### Finding a crystal of chosen band gap among crystals that contain sulfur

Calculations with LDA in VASP are run on one candidate at a time to find which of 9 crystals that contain sulfur has a band gap of 2.636 eV, within 0.100 eV. Structures come from an earlier relaxation with HSE06+D3.

The table gives the known mean atomic mass for every candidate.

| candidate | mean atomic mass (u) |
|---|---|
| H4CSN2 (Pnma) | 9.5 |
| H5C5SN3 (P-1) | 9.9 |
| H2C4SN (P2_1/c) | 12.0 |
| H3C4S2NO (P-1) | 13.2 |
| Y2Bi2Te3S3 (Pm) | 107.5 |
| In2Bi2Te3S3 (Pm) | 112.7 |
| H15C14SO (P-1) | 7.5 |
| Al2Bi2Te3S3 (Pm) | 95.1 |
| Sn4TeS7 (P3m1) | 68.9 |

Earlier results for crystals that contain sulfur show that those with a higher mean atomic mass mostly have a smaller band gap, which guides the choice.

First comes H4CSN2. Its band gap is 3.229 eV.

Above target. Next is H2C4SN, whose mean atomic mass is higher, at 12.0 u. It returns 2.895 eV.

That is too high. The next candidate has a higher mean atomic mass: H3C4S2NO (13.2 u), which gives 1.163 eV.

Search closed without a match. On the results so far and the rule guiding the search, the wanted crystal should have a mean atomic mass between 12.0 u and 13.2 u, but none of the untried candidates falls within that range. The nearest result was that of H2C4SN, at 2.895 eV.